AlInSbP (Pmm2): minimum direct gap against biaxial strain in the (010) plane

Runs with r2SCAN in VASP are used to find the biaxial strain in the (010) plane at which AlInSbP (Pmm2) reaches a minimum direct gap of 0.58 eV. A deviation of up to 0.01 eV is accepted. We can run at -1.5, -0.75, 0, +0.75 and +1.5 %. No other settings are possible.

A run at +0.75 % comes first. It gives 0.65 eV. The value is too high. With one point the direction is unclear. At +1.5 %, the second run gives 0.66 eV. That step was in the wrong direction. A run on the other side, at 0 %, gives 0.61 eV. A linear estimate from the last two runs points to about −0.90 %. We run at −0.75 %, the closest setting available. The result is 0.56 eV. Neither −0.75 % nor 0 % gives a result within the tolerance. Their results lie on either side of 0.58 eV. Of the two, −0.75 % comes closer, with 0.56 eV. A straight line through both results meets the target at about −0.45 %.

Here are the runs described above, listed in the order made.

| strain (%) | minimum direct gap (eV) |
|---|---|
| 0.75 | 0.65 |
| 1.5 | 0.66 |
| 0 | 0.61 |
| −0.75 | 0.56 |